**Finding the right Young's modulus among crystals that contain molybdenum**

Which of 13 crystals that contain molybdenum has a Young's modulus of 132.5 GPa, within 10.0 GPa? We calculate the Young's modulus with PET-OMAD-S+D3(BJ) in UPET 0.3.1, one candidate at a time. First, the volume per atom of every candidate. Earlier calculations give these values:

| candidate | volume per atom (Å³) |
|---|---|
| WMoTe3S (Pmn2_1) | 21.507 |
| W2Mo2SeS7 (Pm) | 16.710 |
| WMo3S8 (P-6m2) | 16.336 |
| WMoTe2S2 (P-6m2) | 19.335 |
| W2MoSi6 (C222) | 12.873 |
| WMo2Si6 (C222) | 12.832 |
| W3MoO8 (P-6m2) | 11.324 |
| WMo3O8 (P-6m2) | 11.195 |
| Mo5Te3Se7 (Cm) | 19.957 |
| W2Mo2Te5SeS2 (Pm) | 20.886 |
| WMoTeSe3 (Pmn2_1) | 19.838 |
| MoTeSe (Cm) | 20.805 |
| BaSrZnMoO6 (F-43m) | 12.505 |

To choose, we use what earlier results show for crystals that contain molybdenum. Those with a larger volume per atom mostly have a lower Young's modulus.

We start with W2Mo2Te5SeS2. The result is 104.9 GPa. The result is too low. We move to a smaller volume per atom and take WMoTeSe3 (19.838 Å³). It gives 83.4 GPa. This is further from the target than before, even though WMoTeSe3 was chosen by the rule of thumb. Clearly the volume per atom is not the only thing that matters. We keep going. We are below the target. So we look for a smaller volume per atom. W2Mo2SeS7, at 16.710 Å³, gives 127.0 GPa. That is close enough to 132.5 GPa. This crystal is the one we wanted.